The task is to find the strain along [0001] under uniaxial stress that brings the volume per atom of SiO2 (P6_522) to 18.26 Å³, within 0.01 Å³. Each run is a calculation with PBEsol in the unnamed code. Only the settings -0.75, 0, +0.75 and +1.5 % are available for the calculations.

Step 1: run at 0 %. The value is 18.18 Å³.

The value so far is too low. We know that stretching a crystal usually gives it more volume. This tells us which side to search. The next setting is +1.5 %, and it gives 18.26 Å³.

The result agrees with the target 18.26 Å³ within the tolerance. We stop after two runs.